# The defect formation energy across aluminium vacancies and the search for a match

Using r2SCAN in VASP, we went through 12 aluminium vacancies one candidate at a time, looking for one with a defect formation energy of 2.49 eV, within 0.30 eV. The maximum shift of a host atom of each candidate is known from earlier calculations and is listed below.

```
candidate   crystal structure                                                defect  max. shift of a host atom (Å)
Ta2Al5Ag               P4/mmm  Al vacancy (next to 8 Al and 4 Ta), cell of 31 atoms                          0.057
Al2Ni               CdI2 type                          Al vacancy, cell of 26 atoms                          0.051
Al3GaSbN3                   –     Al vacancy (site 3 of 3), sheet, cell of 31 atoms                          0.610
Al5Ga3As8                  Cm            Al vacancy (site 4 of 4), cell of 31 atoms                          0.094
AlBN2                     R3m                          Al vacancy, cell of 27 atoms                          0.160
AlN                  wurtzite                          Al vacancy, cell of 35 atoms                          0.189
Sr3AlO                  Pm-3m                          Al vacancy, cell of 39 atoms                          0.080
Sc3Al4GaN8                 Cm            Al vacancy (site 1 of 4), cell of 31 atoms                          1.016
GaAlN2                   P3m1            Al vacancy (site 1 of 2), cell of 31 atoms                          0.227
AlFe2Mo                I4/mmm                          Al vacancy, cell of 31 atoms                          0.075
Al5GaP6                    Cm            Al vacancy (site 3 of 5), cell of 35 atoms                          0.035
Mg3Al2O6                  R3m            Al vacancy (6-fold site), cell of 43 atoms                          0.299
```

Among aluminium vacancies, a larger maximum shift of a host atom has mostly gone together with a higher defect formation energy in earlier results. This trend guides which candidate we try next.

First in line is the Al vacancy in Sr3AlO. Its defect formation energy is 0.78 eV. To bring the result up, we pick a crystal with a larger maximum shift of a host atom, namely the Al vacancy in GaAlN2 (0.227 Å), and obtain 8.99 eV. From a linear estimate based on the last two results, the target corresponds to a maximum shift of a host atom near 0.111 Å. The closest remaining candidate is the Al vacancy in Al5Ga3As8 (0.094 Å), which yields 4.43 eV. None of the candidates left untried has a maximum shift of a host atom between 0.080 Å and 0.094 Å, which is where the results and the search rule place the crystal we want. We therefore close the search without a match. Of all the crystals computed, the Al vacancy in Sr3AlO came nearest, at 0.78 eV.